Screening crystals of space group R3m by formation energy

Among 12 crystals of space group R3m, I looked for one with a formation energy of −0.74 eV/atom, within 0.10 eV/atom, calculating the formation energy with SevenNet-l3i5+D3(BJ) in SevenNet 0.13.0 for one candidate at a time.

The following table gives the volume per atom of the candidates, taken from earlier calculations.

```
candidate      volume per atom (Å³)
ScAlO3                       10.429
MgScGaO4                     11.362
WSeS                         18.170
ZnHgSe2                      26.041
ZnSiN2                       10.475
Ga5As3P2                     21.626
ZnCdSe2                      25.628
Si3CO8                       15.215
MgCd7O8                      16.177
Al4In4Sb4AsP3                27.844
Bi2TeSeS                     28.769
AlGaSbAs                     25.432
```

For crystals of space group R3m, earlier results indicate that the formation energy is mostly higher where the volume per atom is larger. The choice of candidates followed this.

1. The search began with MgCd7O8, which gave −1.19 eV/atom.
2. The result being too low, the next candidate was WSeS, which has a larger volume per atom (18.170 Å³). It gave −0.77 eV/atom.

This is the crystal I was looking for, so the search ends here.